Which of 13 crystals of space group I-42d has a density of 5.85 g/cm³, to within 0.07 g/cm³? We calculate the density for one candidate at a time, using r2SCAN in VASP. The mean atomic mass is already known for all the candidates. It is listed below.

```
candidate  mean atomic mass (u)
SrGeH2O4                   28.3
GaCuSe2                    72.8
TlCuSe2                   106.5
MgSnN2                     42.8
ScCuSe2                    66.6
CdPbP2                     95.4
GaCuTe2                    97.1
MgZnSe2                    61.9
AlCuSe2                    62.1
MgCN2                      16.1
LiInTe2                    94.2
AlInAs2                    72.9
InCuSe2                    84.1
```

A helpful pattern from earlier results on crystals of space group I-42d is that a higher mean atomic mass usually comes with a higher density. We follow it when choosing.

1. Our first calculation is for AlCuSe2, and it gives 4.77 g/cm³.
2. Since the value is too low, we look for a higher mean atomic mass. InCuSe2 has 84.1 u, and its result is 5.68 g/cm³.
3. Using a linear estimate from the last two results, the target should lie at a mean atomic mass of about 88.2 u. The nearest candidate left is LiInTe2, at 94.2 u, which gives 4.70 g/cm³.
4. Against the rule of thumb, LiInTe2 takes us further from the target. This shows that mean atomic mass is not the only thing that matters, but we continue. Since the value is too low, we look for a higher mean atomic mass. TlCuSe2 has 106.5 u, and its result is 6.88 g/cm³.
5. A straight line through the last two results puts the target at a mean atomic mass of about 100.7 u. Of the crystals left, GaCuTe2 comes nearest, with 97.1 u, and it gives 5.90 g/cm³.

That falls within the tolerance, so the search among the crystals is complete.